## The minimum optical phonon frequency of crystals of space group P3m1 and a search for a target value

Here the question is which of 10 crystals of space group P3m1 has a minimum optical phonon frequency of 54.58 cm⁻¹, within 2.00 cm⁻¹. To answer it, I calculate the minimum optical phonon frequency with PBE in GPAW 26.7.0, one crystal at a time.

The table shows the bulk modulus of the candidates, taken from earlier calculations.

| candidate | bulk modulus (GPa) |
|---|---|
| Zn2CdTeSe2 | 48 |
| Hg4TeSe2S | 41 |
| Si2GeSn3 | 52 |
| Al2InSb2As | 48 |
| BaZn2TeC | 51 |
| YScGaN3 | 185 |
| In3SbAsP | 45 |
| Al3P2N | 98 |
| AlGa2Sb2As | 51 |
| CdZnS2 | 60 |

Within crystals of space group P3m1, the earlier data show that a higher bulk modulus usually means a higher minimum optical phonon frequency. This guides which crystal I look at next.

For Hg4TeSe2S, the first crystal I calculate, the result is 17.77 cm⁻¹. To bring the value up, I go to a crystal with a higher bulk modulus: Al3P2N (98 GPa). It gives 93.07 cm⁻¹. A linear estimate based on the last two results points to a bulk modulus of about 69 GPa. With 60 GPa, CdZnS2 is the closest candidate left. It gives 54.25 cm⁻¹. This candidate is the one I wanted, found after three runs.